We wanted to find the pressure at which Zr4HfO10 (Immm) had a volume per atom of 10.64 Å³, give or take 0.02 Å³. For that we ran PET-OMAD-S in UPET 0.3.1. Only the settings 0, 3, 6 and 12 GPa are admissible for the calculations.

We opened with a run at 0 GPa. It returned 10.76 Å³. Since pressure lowers the volume per atom, and our value was too high, we went to 3 GPa next. It came out at 10.64 Å³. That fell inside the tolerance, and we were done after two runs.